Which of 14 crystals that contain palladium has a maximum zone-centre phonon frequency without LO shift of 375.3 cm⁻¹, within 10.0 cm⁻¹? The maximum zone-centre phonon frequency without LO shift is calculated for one candidate at a time, with PBE in VASP 6.6.1. Each candidate has a known mean nearest-neighbour distance. These values come from earlier calculations and are listed below.

```
candidate,structure,mean nearest-neighbour distance (Å)
TiPd,CsCl type,2.7496
FeNiPdPt,Pmmm,2.6559
NiPdTeSe,P3m1,2.6162
Li2PdO2,Immm,1.9707
K2PdAs2,Cmcm,2.8472
Ni2Pd,I4/mmm,2.5157
PdPtSi,P-62m,2.4583
Ag3Pd,Cmmm,2.8801
Pd2SiGe,Pmc2_1,2.4839
MnCoPdPt,P4mm,2.5490
KPd2As2,P4/mmm,2.7409
Ti2PdPtSi2,Pmn2_1,2.4913
YInPd,half-Heusler,2.8952
CoNiPd,P3m1,2.5078
```

Earlier results for crystals that contain palladium show a trend. Those with a larger mean nearest-neighbour distance mostly have a lower maximum zone-centre phonon frequency without LO shift. This guides the choice. The first candidate is Li2PdO2. Its maximum zone-centre phonon frequency without LO shift comes out at 593.8 cm⁻¹. Above target, so the search turns to a larger mean nearest-neighbour distance. PdPtSi has 2.4583 Å and gives 370.9 cm⁻¹. This is within the tolerance. It is the crystal we were looking for.